Which of 11 crystals of space group P1 has an effective hole mass of 2.02 mₑ, within 0.08 mₑ? We calculate the effective hole mass of one candidate at a time with LDA in SIESTA 5.4.2.

From earlier calculations, the band gap of each candidate is known. The values are as follows.

| candidate | band gap (eV) |
|---|---|
| Mg4Si2GeSnN8 | 3.0 |
| YSc2GaN4 | 0.5 |
| Ga4In4As3P5 | 0.6 |
| AlGaIn2As2P2 | 0.6 |
| ScAl6GaN8 | 4.0 |
| Al3Ga4As7 | 1.2 |
| Nb2SbAsO8 | 1.7 |
| Y2AlGa2InN6 | 2.4 |
| AlGa2In2As5 | 0.4 |
| AlGa6InO12 | 2.2 |
| YSc2InN4 | 0.6 |

Earlier results for crystals of space group P1 show that those with a larger band gap mostly have a larger effective hole mass as well. This trend guides the choice of candidates.

1. First up is Nb2SbAsO8, yielding 0.95 mₑ.
2. That is too low, so we pick a crystal with a larger band gap: Mg4Si2GeSnN8, with 3.0 eV. It gives 1.88 mₑ.
3. To raise the value, we try ScAl6GaN8, with a band gap of 4.0 eV, which is larger. It returns 2.00 mₑ.

This crystal fits the target, and the search finishes after three runs.